## A wanted change in volume per atom among antimony-doped crystals: work so far

The task is to find, among 17 antimony-doped crystals, a crystal whose change in volume per atom is 3.0 % to within 0.2 %. Each candidate is calculated separately using GPAW 26.7.0 with r2SCAN.

Earlier calculations already provide the distance to the site's neighbours of each candidate. I list these values here.

| candidate | crystal structure | defect | mean distance to neighbours (Å) |
|---|---|---|---|
| Ge | P6_3/mmc | Sb-doped, cell of 32 atoms | 2.638 |
| AuSnBi | P3m1 | Sb-doped, cell of 27 atoms | 2.744 |
| YAl2Ge2 | P-3m1 | Sb-doped, cell of 30 atoms | 2.723 |
| LiHS | Pmc2_1 | Sb-doped, cell of 24 atoms | 1.700 |
| SiGe2C3 | Cm | Sb-doped, cell of 36 atoms | 2.204 |
| ZnCd2S3 | P3m1 | Sb-doped, cell of 24 atoms | 2.724 |
| Si5Ge9 | R3m | Sb-doped, cell of 42 atoms | 2.620 |
| CdP2 | Pna2_1 | Sb-doped, cell of 24 atoms | 2.478 |
| GeTe | R3m | Sb-doped, cell of 32 atoms | 3.110 |
| OsAs2 | Pnnm | Sb-doped, cell of 24 atoms | 2.581 |
| ZrSnSe2S2 | Cc | Sb-doped, cell of 24 atoms | 2.677 |
| Al4As3P | Pmm2 | Sb-doped, cell of 32 atoms | 2.609 |
| Si3Ge5Sn2 | R3m | Sb-doped, cell of 30 atoms | 2.707 |
| Mg2Ge | antifluorite | Sb-doped, cell of 24 atoms | 2.933 |
| Cd4Te3Se | R3m | Sb-doped, cell of 32 atoms | 2.771 |
| SiGe2 | P3m1 | Sb-doped, cell of 24 atoms | 2.607 |
| Co2NiS4 | spinel | Sb-doped, cell of 28 atoms | 2.453 |

Among antimony-doped crystals, earlier results show that a larger distance to the site's neighbours mostly goes with a smaller change in volume per atom. I let this guide which candidate to try. I started with Sb-doped GeTe. Its change in volume per atom comes out as 0.4 %. The value is below the target. I therefore chose Sb-doped Ge, with its smaller distance to the site's neighbours of 2.638 Å, and got 2.6 %. A straight line through the last two results puts the target at a distance to the site's neighbours of about 2.552 Å. Of the remaining candidates, Sb-doped OsAs2 comes nearest (2.581 Å), and it gives 1.7 %. For Sb-doped OsAs2 the value moved the wrong way, contrary to what the rule of thumb suggests. So the distance to the site's neighbours does not decide everything, and I carry on. Since the result is too low, I moved to Sb-doped CdP2, whose distance to the site's neighbours is smaller at 2.478 Å. The result is 3.0 %. I therefore ended the search here, since this is the crystal I set out to find.